Matching a desired band gap within crystals of space group C2/m

Among 10 crystals of space group C2/m, we look for one with a band gap of 4.52 eV within 0.10 eV. The band gap is calculated for one candidate at a time with SCAN+rVV10 in VASP.

Earlier calculations provide the volume per atom for every candidate. The following table collects these values.

```
candidate  volume per atom (Å³)
Bi2Te2O                    27.6
CdHg2C3N6                  13.7
HfTeSe                     28.1
Mg2GeSnO6                   9.9
CdPbS2                     23.1
Cd2HgC3N6                  13.3
Sb2Te2Se3                  32.7
Mg2TiGeO6                   9.3
Mg2SiGeO6                   8.5
In2Ge2O7                   12.9
```

Earlier results are available for crystals of space group C2/m. They show that the band gap mostly falls as the volume per atom rises, so a larger volume per atom points to a smaller band gap. This guides the selection.

1. Candidate 1 is HfTeSe. Its band gap is 0.00 eV.
2. The result is below the target. A smaller volume per atom is chosen next: Mg2SiGeO6, with 8.5 Å³, which gives 4.48 eV.

This value is within the tolerance. The search ends with this crystal, after two runs.